To find which of 12 crystals that contain magnesium reached a bulk modulus of 144.13 GPa, within 4.00 GPa, candidates were calculated singly with PBE in VASP. For each candidate, the formation energy was known from previous calculations. These values are collected in the following table.

```
candidate              formation energy (eV/atom)
MgCuSn (half-Heusler)                      −0.180
Mg5ZnSe6 (Cmmm)                            −1.094
MgZn2Se2S (P-3m1)                          −0.677
Mg2PbO4 (spinel)                           −1.946
Mg4ZrSiO8 (C2/m)                           −2.795
CaMg2As2 (P-3m1)                           −0.946
MgMnO2 (P3m1)                              −1.971
Mg2MnIn (Heusler)                           0.149
Mg5Zn2O7 (I4/mmm)                          −2.321
MgCd4Se5 (R3m)                             −0.746
CaLi2MgP2O8 (P-3)                          −2.622
CaMgAsI (Pmm2)                             −0.916
```

Previous calculations on crystals that contain magnesium had shown a tendency for the bulk modulus to be lower when the formation energy was higher. That tendency guided which candidate came next.

The search began with Mg5ZnSe6, which gave 62.35 GPa.

That was too low, so the next candidate had a lower formation energy: CaLi2MgP2O8, with −2.622 eV/atom. It gave 92.09 GPa.

With the result too low, the next pick was Mg4ZrSiO8, whose formation energy was lower at −2.795 eV/atom. It gave 143.36 GPa.

This was the crystal in question, since its value lay within the tolerance of the target.